## Biaxial strain in the (110) plane required for a target mean nearest-neighbour distance of V2GaO4 (spinel)

At which biaxial strain in the (110) plane does the mean nearest-neighbour distance of V2GaO4 (spinel) reach 1.860 Å, within 0.001 Å? Calculations with LDA in VASP answer this. Calculations are available only at -2, -1, 0, +1 and +2 %.

The search begins at 0 %, giving 1.869 Å. Because stretching a crystal usually moves its atoms apart, a value that is too high calls for a move to −2 %. That setting gives 1.860 Å. This meets the target within the tolerance, and no further runs are needed.